We look for a crystal with an effective hole mass of 0.31 mₑ, allowing 0.02 mₑ, among 10 crystals of space group Cm. One candidate at a time is calculated with PBE+D3(BJ) in CP2K 2026.2. The crystal structures were relaxed beforehand with PBEsol, a different method from the one used for the values here.

For each candidate, the minimum direct gap is already known from previous calculations:

\begin{tabular}{lr}
\hline
candidate & minimum direct gap (eV) \\
\hline
AlGaB2N4 & 4.015 \\
AlGaIn4P6 & 1.033 \\
Mg2Al3GaO8 & 3.412 \\
MgZn2CdO4 & 0.889 \\
Al2GaIn2P5 & 1.669 \\
AlGa5As2P4 & 1.356 \\
AlIn5As2P4 & 0.516 \\
Cs2Ge2I3Br3 & 0.514 \\
SiGeSnN4 & 1.258 \\
Ga5InN6 & 1.281 \\
\hline
\end{tabular}

Earlier data on crystals of space group Cm show a tendency that helps here. Those with a larger minimum direct gap mostly also have a larger effective hole mass, and the next candidate is chosen accordingly.

1. The first calculation, for Mg2Al3GaO8, gives an effective hole mass of 1.19 mₑ.
2. That is too high, so the next candidate has a smaller minimum direct gap: Cs2Ge2I3Br3, with 0.514 eV. It gives 0.06 mₑ.
3. The last two points, on a straight line, reach the target at a minimum direct gap near 1.155 eV. The nearest candidate still untried is SiGeSnN4 (1.258 eV), which gives 0.68 mₑ.
4. Joining the last two results by a straight line, the target falls at a minimum direct gap of roughly 0.814 eV. Among those left, MgZn2CdO4 with 0.889 eV is nearest, and its result is 0.56 mₑ.
5. Since the result lies above the target, we turn to a crystal with a smaller minimum direct gap. This is AlIn5As2P4, at 0.516 eV, and it gives 0.11 mₑ.

No crystal was found. Taken together, the computed values and the search rule indicate that the wanted minimum direct gap lies between 0.516 eV and 0.889 eV. None of the candidates not yet computed falls there. Of the crystals computed, AlIn5As2P4 came closest, with 0.11 mₑ.